The question is which share of Sb replaced by P brings the mean nearest-neighbour distance of Al2InBSb4 (Pmm2) to 2.3430 Å, within 0.0100 Å. Each run uses SevenNet-0 in SevenNet. The search is limited to runs at 0, 25, 50, 75 and 100 %.

The search starts at 100 % and gets 2.2145 Å.
The first run used the extreme setting and gave a value that is too low, so only settings on one side remain. The next is 50 %, which gives 2.3167 Å.
The last step went the right way but not far enough. At 25 %, further on, the result is 2.3460 Å.
That meets the target of 2.3430 Å within tolerance. The search stops here, after three runs.